### Finding a crystal with a wanted effective hole mass among crystals of space group P3m1

The task is to find which of 12 crystals of space group P3m1 comes to an effective hole mass of 0.353 mₑ, allowing 0.020 mₑ. The candidates are calculated with PBEsol in Quantum ESPRESSO 7.5, one at a time. From previous calculations, the minimum direct gap is known for all of the candidates. These values are collected in the table.

```json
[
  {"candidate": "MgBeCdS3", "minimum direct gap (eV)": 2.05},
  {"candidate": "Al4GaInP6", "minimum direct gap (eV)": 1.41},
  {"candidate": "Al3GaAs2P2", "minimum direct gap (eV)": 1.29},
  {"candidate": "MgPbSeS", "minimum direct gap (eV)": 1.72},
  {"candidate": "Mg2Zn4Te3Se3", "minimum direct gap (eV)": 0.63},
  {"candidate": "CaMg2BiAs", "minimum direct gap (eV)": 0.54},
  {"candidate": "ScAlAsN", "minimum direct gap (eV)": 1.61},
  {"candidate": "GaB3P2N2", "minimum direct gap (eV)": 0.55},
  {"candidate": "Be3CdSeS3", "minimum direct gap (eV)": 2.06},
  {"candidate": "Si2Ge", "minimum direct gap (eV)": 1.16},
  {"candidate": "Mg3HgSeS3", "minimum direct gap (eV)": 1.18},
  {"candidate": "CaZnSe2", "minimum direct gap (eV)": 1.36}
]
```

For crystals of space group P3m1, previous calculations suggest that a larger minimum direct gap usually goes together with a larger effective hole mass. The search made use of this trend.

1. The first candidate is Si2Ge, and its effective hole mass comes out as 0.170 mₑ.
2. Since the result is below the target, a crystal with a larger minimum direct gap is chosen next. This is MgPbSeS, whose minimum direct gap is 1.72 eV, and it gives 0.590 mₑ.
3. A straight line through the two latest results points to a minimum direct gap near 1.40 eV. The remaining candidate closest to this is Al4GaInP6 (1.41 eV). The calculation yields 0.365 mₑ.

With this value inside the tolerance, this crystal is the one that was looked for.